### A target mean nearest-neighbour distance among crystals of space group R-3m that contain tellurium

A mean nearest-neighbour distance of 3.079 Å, within 0.010 Å, is sought among 9 crystals of space group R-3m that contain tellurium. Candidates are calculated one after another with LDA in CP2K 2026.2. The mean atomic mass is already available for each candidate. It is shown in the table.

| candidate | mean atomic mass (u) |
|---|---|
| GaInTe2 | 110 |
| Bi8Te9 | 166 |
| Ge2TeSe | 88 |
| PbSb2Te4 | 137 |
| ZnPbTe2 | 132 |
| Y2Te2S | 93 |
| Pb2TeSe | 155 |
| Sn2TeSe | 111 |
| Zn4CdTe4Se | 96 |

Among crystals of space group R-3m that contain tellurium, a higher mean atomic mass mostly goes with a larger mean nearest-neighbour distance, according to earlier results. The search made use of this.

First, Sn2TeSe is tried. It gives a mean nearest-neighbour distance of 3.004 Å. The value is too low. The search moves to a higher mean atomic mass. ZnPbTe2, with 132 u, gives 2.929 Å. The value for ZnPbTe2 moved away from the target, against expectation. The mean atomic mass is therefore not the whole story. The search goes on. A crystal with a higher mean atomic mass was required, since the result was too low. For Bi8Te9, with 166 u, the calculation yielded 3.081 Å. This crystal is the one sought. The search needed three runs in total.